## Protocol: setting the volume per atom of ZrC (rock salt) through the share of Zr replaced by Ti

At which share of Zr replaced by Ti does the volume per atom of ZrC (rock salt) reach 10.62 Å³, within 0.10 Å³? This is answered by calculations with PBEsol in VASP 6.6.1. Calculations are available only at the following settings: 0, 25, 50, 75 and 100 %.

The first run, at 50 %, gives 11.43 Å³. This is too high. One run does not show which way to move, so a second run is made at 25 %. It gives 12.12 Å³.

A straight line through the last two runs reaches the target at about 79 %. The nearest available setting is 75 %, which gives 10.69 Å³. That is within the tolerance, and no further run is needed.